We look for the biaxial strain in the (0001) plane at which Mg3TeSe2 (P3m1) has a band gap of 2.52 eV, within 0.01 eV, and run HSE06 calculations in VASP 6.6.1 to find it. The calculations start from structures already relaxed with PBEsol. A run is possible at -1.5, -0.75, 0, +0.75 and +1.5 %, and at no setting in between or beyond.

A first run at 0 % returns 2.56 eV. The value lies above the target. A single run cannot tell the direction, so we try -0.75 % next and obtain 2.52 eV. This value falls within the tolerance of the target, so the search ends here after two runs.